Looking through crystals of space group Fm-3m that contain tungsten for a given density

We have 9 crystals of space group Fm-3m that contain tungsten and want one whose density is 19.33 g/cm³, give or take 0.40 g/cm³. We calculate the density for one candidate after another with LDA in GPAW 26.7.0.

The table gives the mean atomic mass of each candidate, which we know from the start:

```
candidate  mean atomic mass (u)
Ba2ZnWO6                   62.0
K2WCl6                     52.7
AlW3                      144.6
W3Mo                      161.9
TaCo6W                     89.8
AgW3                      164.8
CoW3                      152.6
TaW3                      183.1
NiW3                      152.6
```

Among crystals of space group Fm-3m that contain tungsten, a higher mean atomic mass mostly goes with a higher density, judging by earlier results. That guides our choice here.

1. The first candidate is AlW3, which gives 16.00 g/cm³.
2. Since we're below the target, we try AgW3, with its higher mean atomic mass of 164.8 u. It gives 17.60 g/cm³.
3. The result is below the target, so we go for a higher mean atomic mass. With TaW3, at 183.1 u, we get 19.36 g/cm³.

That matches what we want, so this crystal is our answer.